Using SevenNet with SevenNet-0, the minimum optical phonon frequency is calculated for one of 9 crystals of the Cu3Au type after another, until one comes within 5 cm⁻¹ of 190 cm⁻¹.

Each candidate's mean atomic mass is already available, as listed here.

| candidate | mean atomic mass (u) |
|---|---|
| TaRh3 | 122.4 |
| TaCo3 | 89.4 |
| Ni3Pt | 92.8 |
| VAg3 | 93.6 |
| Li3In | 33.9 |
| Fe3Pt | 90.7 |
| TaIr3 | 189.4 |
| Li3Cu | 21.1 |
| CoCu3 | 62.4 |

In earlier results for crystals of the Cu3Au type, the ones with a higher mean atomic mass mostly had a lower minimum optical phonon frequency. This serves as a guide for the search. The first candidate is Ni3Pt, and its minimum optical phonon frequency comes out as 127 cm⁻¹. Too low. Moving to a lower mean atomic mass, the next choice is Li3In (33.9 u), which yields 189 cm⁻¹. That matches 190 cm⁻¹ within the tolerance, so this crystal is the one sought, found after two runs.